## Finding the pressure that gives MgS (rock salt) the wanted band gap

The question is at which pressure the band gap of MgS (rock salt) reaches 3.08 eV, within 0.02 eV. We answer it with PBEsol calculations in the unnamed plane-wave code. We can only run the calculation at a fixed set of settings, namely -2, -1, 0, 0.9, 2.1, 4.5, 9, 15, 22.5 and 30 GPa.

We start at 0 GPa and get 2.73 eV. We're below the target, and from one run we can't see which way to go. The next run, at 4.5 GPa, gives 2.83 eV. If we draw a straight line through the last two runs, it reaches the target at about 15.75 GPa. The nearest setting we can use is 15 GPa, and that gives 3.00 eV. A linear estimate from the last two points puts the target near 19.94 GPa. So we go to 22.5 GPa, the closest available setting, and get 3.08 eV. That meets the target of 3.08 eV within the tolerance. The search took four runs in total.

Here are all the runs described above, in the order they were made.

| pressure (GPa) | band gap (eV) |
|---|---|
| 0 | 2.73 |
| 4.5 | 2.83 |
| 15 | 3.00 |
| 22.5 | 3.08 |